**Which of the crystals of space group I-4 has the wanted band gap**

Among 14 crystals of space group I-4, find one with a band gap of 5.4 eV to within 0.2 eV. Each candidate needs its own SCAN calculation in VASP 6.6.1. The structures were relaxed beforehand with PBEsol. The mean atomic mass is already known for every candidate. It is listed below.

| candidate | mean atomic mass (u) |
|---|---|
| SrCaTiPbO6 | 48 |
| GaPO4 | 27 |
| ZrHf2SiO8 | 50 |
| SrCaW2O8 | 52 |
| TlGe2BiN4 | 77 |
| CsLaAu4O8 | 85 |
| SrCaSnPbO6 | 55 |
| TlGe2SbN4 | 66 |
| ScZnCdCuS4 | 52 |
| La8Sn5Pb | 137 |
| ZnIn2Se4 | 87 |
| Ga2CdTe4 | 109 |
| ZnAgPS4 | 47 |
| InCuSn2P4 | 67 |

Among crystals of space group I-4, a higher mean atomic mass mostly goes with a smaller band gap. We use this to choose the next candidate.

CsLaAu4O8 comes first. Its band gap is 1.8 eV. That is too low. So we pick a crystal with a lower mean atomic mass: GaPO4, whose mean atomic mass is 27 u. It gives 5.4 eV. That matches 5.4 eV. The search ends after two runs.